Here we want to know what biaxial strain in the (0001) plane brings the density of ZrN (NiAs type) to 7.09 g/cm³, within a tolerance of 0.03 g/cm³. Each step is a calculation with PET-MAD-S 1.6 using UPET. You cannot pick any value you like here. Runs are possible at -3, -1.5, 0, +1.5 and +3 %, and at no other settings.

As a first run, we take 0 %. This gives 7.27 g/cm³. So far the value is too high. Since stretching a crystal usually lowers its density, the next setting should lie on the side this points to, so we try +1.5 %. It gives 7.11 g/cm³. Since this lies within the tolerance, no further runs are needed.